The aim is to find the biaxial strain in the (0001) plane at which the elastic constant C11 of InN (wurtzite) reaches 205.68 GPa, within 2.00 GPa. Calculations with PBEsol in Quantum ESPRESSO are used to answer this. Calculations are available only at the settings -3, -1.5, 0, +1.5 and +3 %.

A first calculation at +3 % gives a value of 193.20 GPa. The result of the first run, made at an end of the range, is too low. Only settings on one side are left, and 0 % comes next, giving 215.63 GPa. From the last two runs, a linear estimate puts the target at roughly +1.3 %. At +1.5 %, the nearest setting available, the result is 204.79 GPa. This meets the target of 205.68 GPa within the tolerance, and the search concludes after three runs.